Selecting one of the crystals of two elements by its reflectance at 589 nm

The aim is to find, among 11 crystals of two elements, one with a reflectance at 589 nm of 10.7 % ± 2.0 %. Candidates are calculated one by one with r2SCAN in VASP. The band gap of each candidate is known from earlier calculations:

| candidate | band gap (eV) |
|---|---|
| Ga2S3 (Cc) | 2.33 |
| WSi2 (P6_222) | 0.15 |
| GeO2 (Pbca) | 2.82 |
| LiO (P4_2/mnm) | 3.74 |
| GeSe2 (Pbcn) | 0.00 |
| Nb5Si3 (P6_3/mcm) | 0.00 |
| ZnO (zinc blende) | 1.12 |
| Hf5Si3 (P6_3/mcm) | 0.00 |
| RuSi2 (P4/mmm) | 0.00 |
| TiS2 (Fd-3m) | 0.00 |
| ZnSe (rock salt) | 0.00 |

For crystals of two elements, a larger band gap mostly goes with a lower reflectance at 589 nm. The choice of candidate follows this. The search begins with Hf5Si3. The calculated reflectance at 589 nm is 53.5 %. Too high. Next is GeO2, whose band gap is larger at 2.82 eV. The result is 10.9 %. This crystal matches the target. No further candidates are needed.